Which of 10 crystals that contain tin comes to a transverse speed of sound of 2.26 km/s, within 0.05 km/s, was determined through successive PET-OMat-S calculations in UPET 0.3.1, one candidate per run. The candidates are listed below together with their known mean atomic masses.

```
candidate            mean atomic mass (u)
Na2BeSnS4 (I-4)                     37.74
Ge4SnPb (P3m1)                     102.74
MgMn6Ge3Sn3 (P-6m2)                 71.38
AuSnTeSe (R3m)                     130.56
CdSnPbSe3 (Cm)                     112.54
Si3Sn4C (Pmm2)                      71.39
CoCu2AuSn4 (P3m1)                  107.23
CuAu3Sn4 (P-3m1)                   141.16
Si4GeSn (I-4m2)                     50.61
Pd4Ge2SnPb (P2_1)                  112.11
```

Earlier results for crystals that contain tin show that those with a higher mean atomic mass mostly have a lower transverse speed of sound, and this trend guided the choice.

For CoCu2AuSn4, the first crystal calculated, the transverse speed of sound is 1.76 km/s. As the value is below the target, Si3Sn4C is chosen next for its lower mean atomic mass of 71.39 u, and it gives 2.57 km/s. The value being too high, the search turns to Ge4SnPb, which has a higher mean atomic mass (102.74 u). Its calculated value is 2.06 km/s. The search ended without a match. Taken together, the results and the rule that guided the search place the sought crystal at a mean atomic mass between 71.39 u and 102.74 u, yet none of the remaining candidates falls within that interval. The closest value obtained was that of Ge4SnPb, at 2.06 km/s.